## Films that contain tantalum with a desired electron affinity

Among 8 films that contain tantalum, we seek one with an electron affinity of 3.699 eV ± 0.080 eV, computing candidates in turn with HSE06 using the unnamed plane-wave code.

The mean nearest-neighbour distance of each candidate is known from earlier calculations, as listed below.

| candidate | crystal structure | film | mean nearest-neighbour distance (Å) |
|---|---|---|---|
| TaZn2N3(100) | Cmc2_1 | 4.9 Å | 1.917 |
| ScHfTaO6(100) | P4_2nm | 7.2 Å | 1.949 |
| YTaO4(110) | C2/c | 4.7 Å | 1.928 |
| ScZrTaO6(100) | P4_2nm | 9.6 Å | 1.951 |
| ScTaO4(110) | P2/c | 11.0 Å | 1.904 |
| SrTa2O6(10-11) | P-31m | 10.4 Å | 1.967 |
| LaTaO4(110) | Cmc2_1 | 3.8 Å | 1.953 |
| TaGaO4(010) | P2/c | 16.7 Å | 1.903 |

Among films that contain tantalum, a larger mean nearest-neighbour distance has mostly gone with a smaller electron affinity in earlier results, and this guides the search. ScZrTaO6(100) is tried first, with an electron affinity of 3.564 eV. The result falls short of the target. Next is ScHfTaO6(100), with a smaller mean nearest-neighbour distance of 1.949 Å, which yields 3.659 eV. This crystal is the one sought, and the search ends.